The band gap of KHf2AsO6 (Amm2) should reach 3.31 eV, within 0.01 eV. The pressure needed for this is found by PBEsol calculations in VASP. Calculations are available only at 0, 3, 6 and 9 GPa.

We start at 9 GPa and obtain 3.41 eV. With the value of the first run too high at the extreme setting, the search can proceed in one direction only. It continues with 3 GPa, giving 3.34 eV. The last two runs, joined by a straight line, point to about 0.4 GPa. The nearest setting, 0 GPa, gives 3.31 eV. The result is within tolerance, which ends the search after three runs.

The runs, listed in the order in which they were made:

| pressure (GPa) | band gap (eV) |
|---|---|
| 9 | 3.41 |
| 3 | 3.34 |
| 0 | 3.31 |